The question is which of 11 crystals of two elements has a volume per atom of 9.4 Å³, within 1.0 Å³. It is answered by calculating the volume per atom of the candidates one by one, with optPBE-vdW in VASP 6.6.1.

For all candidates, the mean atomic mass is known in advance. It is given in the table below.

| candidate | structure | mean atomic mass (u) |
|---|---|---|
| BaS | rock salt | 85 |
| InP | zinc blende | 73 |
| GaP | wurtzite | 50 |
| HgSe | zinc blende | 140 |
| ScF3 | ReO3 type | 25 |
| BeTe | zinc blende | 68 |
| Al2O3 | R-3 | 20 |
| MgTe | wurtzite | 76 |
| In2Au | antifluorite | 142 |
| MgO2 | Pa-3 | 19 |
| TaS2 | CdI2 type | 82 |

The choice of candidates can be guided by earlier results for crystals of two elements. In those, the volume per atom was mostly larger when the mean atomic mass was higher.

The search is started with BeTe. Its volume per atom comes out as 23.1 Å³.

The result lies above the target. For this reason MgO2 is taken next, as its mean atomic mass is lower (19 u). A value of 9.7 Å³ is obtained.

This result lies within the tolerance, and the search among the crystals is stopped here after two runs.